### Searching crystals of space group R3m for a target maximum zone-centre phonon frequency without LO shift

This search goes through 12 crystals of space group R3m one at a time, calculating the maximum zone-centre phonon frequency without LO shift with PBEsol in the unnamed code, until one reaches 317 cm⁻¹ within 20 cm⁻¹. For each candidate, the bulk modulus from earlier calculations is as follows:

```
candidate    bulk modulus (GPa)
GaCdSbSe                   51.3
NaMoSO                    101.6
Al5SbAs3P                  69.6
WMoGe                     204.1
TaMoN                     302.2
VWCS                      215.3
Al8As4P3N                  83.0
VGa3O7                    142.4
Mg2Be2TeSe3                53.2
ZnCd3SeS3                  62.5
Zn3CdSiSnO8               165.4
AlInSbN                    70.7
```

Going by earlier results for crystals of space group R3m, candidates with a higher bulk modulus should mostly have a higher maximum zone-centre phonon frequency without LO shift, so the choice is made on that basis.

1. Starting with NaMoSO, we obtain 510 cm⁻¹.
2. The result is above the target, so we moved to GaCdSbSe, whose bulk modulus is lower at 51.3 GPa. It gives 222 cm⁻¹.
3. A linear estimate from the last two points suggests a bulk modulus near 67.9 GPa. The closest remaining candidate is Al5SbAs3P, at 69.6 GPa, giving 427 cm⁻¹.
4. Linearly, the target should lie at a bulk modulus of about 59.8 GPa. The nearest remaining crystal is ZnCd3SeS3 (62.5 GPa), which gives 287 cm⁻¹.

The search ends without a match. Judging by the results so far and the rule that guided the search, the crystal sought should have a bulk modulus between 62.5 GPa and 69.6 GPa, but none of the untried candidates falls within that range. The closest result was that of ZnCd3SeS3, at 287 cm⁻¹.